Which of 13 crystals that contain germanium has a refractive index of 2.21, within 0.04? The refractive index is calculated for one candidate at a time with r2SCAN+D3(BJ) in the unnamed plane-wave code. The following table gives the minimum direct gap of the candidates, taken from earlier calculations.

| candidate | structure | minimum direct gap (eV) |
|---|---|---|
| Mg2SiGeN4 | I-4 | 4.20 |
| TiGeO4 | P6_3mc | 4.88 |
| La2MgGeO6 | R-3 | 5.00 |
| ThGeO4 | I4_1/a | 4.93 |
| ThGeO4 | I4_1/amd | 4.90 |
| Ge3N4 | P6_3/m | 2.75 |
| HfGeO4 | P6_3mc | 5.20 |
| GeO2 | Pbcn | 2.91 |
| Si3GeO8 | C2/m | 5.00 |
| Sr2SiGeN4 | I-4 | 4.19 |
| ZnGeP2 | I-42d | 1.59 |
| GeSe2 | I-42d | 2.21 |
| Ba2SiGeN4 | I-4 | 3.02 |

Earlier results for crystals that contain germanium show that those with a larger minimum direct gap mostly have a lower refractive index. This rule guides the choice of the next candidate. We start with Si3GeO8, which gives 1.85. To raise the result, we choose a smaller minimum direct gap. The candidate Sr2SiGeN4 (4.19 eV) gives 2.23. This result is within the tolerance, so this is the crystal being sought.